Using SIESTA 5.4.2 with LDA, we determine the biaxial strain in the (0001) plane at which the strain normal to the plane of SrCN2 (R-3m) comes to -0.620 %, allowing a tolerance of 0.100 %. Runs are limited to -1.6, -0.8, +0.8 and +1.6 %, and no intermediate settings are available.

At -0.8 %, the starting point, the result is 0.593 %. So far the value is too high. It is known that a crystal that is stretched in a plane usually gets thinner across it. The search therefore moves to +0.8 %, which gives -0.596 %. This lies within the tolerance, and the search is complete after two runs in total.